The aim is to find the biaxial strain in the (100) plane at which the volume per atom of Ge2N2O (Imm2) reaches 13.84 Å³, within 0.04 Å³. This is determined with r2SCAN+rVV10 calculations in VASP. Runs are available at -1, 0, +1 and +2 % and at no intermediate or further settings.

At 0 %, the first calculation gives 13.59 Å³. Because stretching a crystal usually gives it more volume, a value that is too low indicates which side to search. The next setting was +2 %, and the result was 14.11 Å³. The straight line through the two most recent results crosses the target at about +1.0 %. At +1 %, the nearest setting available, the result is 13.85 Å³. At +1 %, the result of 13.85 Å³ meets the target of 13.84 Å³. In total three runs were needed.

The runs described above are listed in the following table in order of execution.

| strain (%) | volume per atom (Å³) |
|---|---|
| 0 | 13.59 |
| 2 | 14.11 |
| 1 | 13.85 |